# Sr2Ti2Sb2OF2 (I4/mmm): the volume per atom as a function of the biaxial strain in the (001) plane

The aim is to find the biaxial strain in the (001) plane at which Sr2Ti2Sb2OF2 (I4/mmm) has a volume per atom of 19.32 Å³, to within 0.03 Å³. Each run uses PBEsol in Quantum ESPRESSO 7.5. Results can be obtained at -1, 0, +1 and +2 %, but not at intermediate settings.

The first run, at 0 %, gives 19.09 Å³. So far the result is too low. It is known that stretching a crystal usually gives it more volume. The search therefore moves to +2 %, which gives 19.41 Å³. A linear estimate from the last two results puts the target near +1.4 %. The closest setting available, +1 %, gives 19.25 Å³. No available setting reaches the target of 19.32 Å³ within the tolerance. It lies between the results for the neighbouring settings +1 % and +2 %. The closer of these is +1 %, which gives 19.25 Å³. By linear interpolation, the target would be reached at about +1.4 %.